The question was what pressure brings the density of Ti (bcc) to 4.813 g/cm³, give or take 0.009 g/cm³. I searched for the answer with EAM in LAMMPS 22 Jul 2025. Any run I do has to be at one of 0, 1.5, 3 and 6 GPa, as no other settings are possible.

At 0 GPa, the first result was 4.729 g/cm³. The value so far was too low. Since pressure raises the density, I knew which side to go to, and the next run at 1.5 GPa gave 4.775 g/cm³.

A straight line through the last two runs reaches the target at about 2.7 GPa. The nearest setting I could use was 3 GPa, and it gave 4.819 g/cm³. That falls within the tolerance, so I did not need further runs. It took three runs in all.